### Biaxial strain in the (001) plane required for a given strain normal to the plane of Si3GeC4 (Cm)

The question is which biaxial strain in the (001) plane brings the strain normal to the plane of Si3GeC4 (Cm) to -0.63 %, within 0.10 %. It is answered by GFN1-xTB calculations carried out with tblite. Runs are available at -2, -1, +1 and +2 % and at no intermediate or further settings.

The first calculation is done at +2 % and gives -1.18 %.

So far the result is too low. From physics, a crystal that is stretched in a plane usually gets thinner across it. Accordingly, -1 % was run next, and it gave 0.60 %.

Drawing a straight line through the last two points puts the target near +1.1 %. The run at +1 %, the nearest available setting, gives -0.59 %.

This is within the tolerance, so the search ends after three runs.